This section searches for the biaxial strain in the (0001) plane that gives MgGeN2 (R3m) a Poisson's ratio of 0.2738, within 0.0010, using PBEsol in Quantum ESPRESSO. Only the settings -1.5, -0.75, 0, +0.75 and +1.5 % can be used for runs.

We start at 0 % and obtain 0.2838.

This is above the target, and one run does not show which way to go, so a second run is made at -1.5 %. It gives 0.2993.

Fitting a straight line to the last two runs places the target at about +0.97 %. We take +0.75 %, the nearest available setting, which yields 0.2765.

The result moved toward the target without reaching it, so the next run goes further, to +1.5 %, and gives 0.2693.

No available setting meets the tolerance. The neighbouring settings +0.75 % and +1.5 % bracket the target of 0.2738, yet both miss it. Of these, +0.75 % comes closest with 0.2765. Interpolating linearly between their results puts the target at about +1.03 %.